Finding a target shear modulus among elemental crystals

The task is to find a crystal with a shear modulus of 222 GPa, within 10 GPa. There are 16 elemental crystals to choose from. We calculate them one by one with AM05 in VASP.

We already have the volume per atom for all candidates from earlier calculations. They are listed below.

| candidate | volume per atom (Å³) |
|---|---|
| Si (diamond) | 20.089 |
| Ir (fcc) | 13.982 |
| Ge (P4_32_12) | 20.670 |
| C (diamond) | 5.606 |
| Ca (fcc) | 41.294 |
| Ge (diamond) | 23.232 |
| Hf (P6/mmm) | 21.311 |
| Sn (I4/mmm) | 26.109 |
| Ru (fcc) | 13.295 |
| Rh (fcc) | 13.409 |
| Sn (Pm-3m) | 27.951 |
| Au (fcc) | 16.912 |
| K (fcc) | 74.201 |
| Ru (hcp) | 13.229 |
| Bi (Pm-3m) | 33.637 |
| Sn (fcc) | 26.358 |

Earlier results for elemental crystals show a pattern. Those with a larger volume per atom mostly have a lower shear modulus. We use this to choose the next candidate.

We begin with Ca and obtain 8 GPa. This is too low. So we pick a crystal with a smaller volume per atom: Au, with 16.912 Å³. It gives 25 GPa. The value is below the target. Next comes Ru (hcp), whose volume per atom is smaller at 13.229 Å³. The result is 225 GPa. This is the crystal we want. It took three runs to find it.